The question here is at which biaxial strain in the (001) plane the band gap of YF3 (Pnma) reaches 8.956 eV, within 0.010 eV, and we answer it with mBJ calculations in VASP 6.6.1. The geometries used here come from an earlier relaxation with PBE. We're limited here, because the only settings available for a run are 0, +1.5, +3 and +4.5 %.

Beginning at 0 %, the result is 9.029 eV.

The first run lay at the limit of the available settings, and its value is too high. Of the settings left, +1.5 % is taken next. The result is 8.962 eV.

So we have hit the target of 8.956 eV within the tolerance, and it took two runs in total.